Adjustment of the pressure of Ru (hcp) through the uniaxial strain along z

The aim is to identify the uniaxial strain along z for which the pressure of Ru (hcp) equals −4.7 GPa to within 0.4 GPa. This is addressed by calculations with the unnamed plane-wave code at the r2SCAN level. Runs can be carried out at +0.5, +1, +1.5, +2, +2.5 and +3 % and at no other settings.

At +2.5 %, a value of −8.0 GPa is obtained. The last value was found to be too low. This points to the side of +2 %, because stretching a crystal lowers the pressure in it, and a value of −6.5 GPa was obtained with that setting. The straight line through the two latest values crosses the target at roughly +1.40 %. Accordingly, +1.5 % is chosen as the nearest available setting, and −5.0 GPa is obtained. Since the deviation from −4.7 GPa is within the tolerance, this setting was accepted and the search was terminated after three runs.